# Reaching a target uniaxial stress in CoNi2PtSi4 (Pm) by varying the strain along [001] under uniaxial stress

To find the strain along [001] under uniaxial stress at which CoNi2PtSi4 (Pm) has a uniaxial stress of 1.728 GPa, within 0.200 GPa, a series of SevenNet-l3i5 calculations was run in SevenNet 0.13.0. Only the settings -2, -1, +1 and +2 % were available for the runs.

We start at -1 %, where the calculation yields -0.787 GPa.

At this point the result is too low. It is known that more stretching needs more tensile stress. This points the search toward +2 %, where the value is 1.730 GPa. Since this falls within the tolerance, the search is finished.